The aim is to identify the biaxial strain in its plane for which Sn4SeS3 (single layer) exhibits a band gap of 1.59 eV within 0.02 eV. The calculations employ HSE06@PBE as implemented in GPAW 26.7.0. Structural relaxation preceded the present calculations and was carried out with PBEsol. Calculations could be carried out only at 0, +0.75, +1.5 and +2.25 %.

We begin at 0 %, which gives 1.17 eV. A result that is too low at the outermost setting leaves only one direction open. The subsequent run therefore used +1.5 %, for which the value was 1.38 eV.

The result approached the target without attaining it, and the next setting, +2.25 %, lies further on. It returns 1.59 eV. The result agrees with the target of 1.59 eV within the tolerance, which concludes the search.

All runs described above are collected in the table below, in chronological order.

```
strain (%)	band gap (eV)
0	1.17
1.5	1.38
2.25	1.59
```